We want a crystal with a minimum direct gap of 0.6 eV, within 0.1 eV, from a list of 15 crystals that contain aluminium. Method: optB88-vdW, program: VASP 6.6.1, one candidate per run.

The mean atomic mass of each candidate is already known:

```
candidate    structure  mean atomic mass (u)
YAlO3             Imma                  32.8
Al2SbP            P3m1                  51.7
AlGaCu2O4        P-3m1                  36.0
Al2GaAs2P         P3m1                  50.8
AlInCu2Te4         I-4                  97.4
Al2BP3            Imm2                  26.3
AlSiS             R-3m                  29.0
Al2SbAs           P3m1                  62.7
AlIn2AsP2        I-4m2                  65.6
AlBAsN            Amm2                  31.7
YScAlN3           P3m1                  33.8
AlCuSeS     I2_12_12_1                  50.4
AlInO3            Imma                  38.0
BaZrAl2O6       P4/mmm                  37.9
AlSiTe            R-3m                  60.9
```

The choice is guided by earlier results for crystals that contain aluminium, where a higher mean atomic mass mostly came with a smaller minimum direct gap. The first run is AlInO3, giving 1.9 eV. Too high, so we chose AlSiTe, with a higher mean atomic mass of 60.9 u. It gives 1.1 eV. The last result is above the target, so the search moves to a higher mean atomic mass. AlIn2AsP2, with 65.6 u, gives 0.6 eV. This one fits 0.6 eV within the tolerance, so the search ends here after three runs.